The question is at which biaxial strain in the (001) plane the minimum direct gap of BaSrZr2O6 (P4/mmm) equals 3.41 eV, to within 0.01 eV. It is answered by optB88-vdW calculations carried out in CP2K. Prior to these calculations, all structures were relaxed with r2SCAN. Runs are available only at the following settings: 0, +1, +2 and +3 %.

Starting at 0 %, the result is 3.56 eV. First run: boundary setting, value too high. Consequently only one direction is open. The next run, with +2 %, returns 3.41 eV. The result agrees with the target of 3.41 eV within the tolerance. The search is complete after two runs.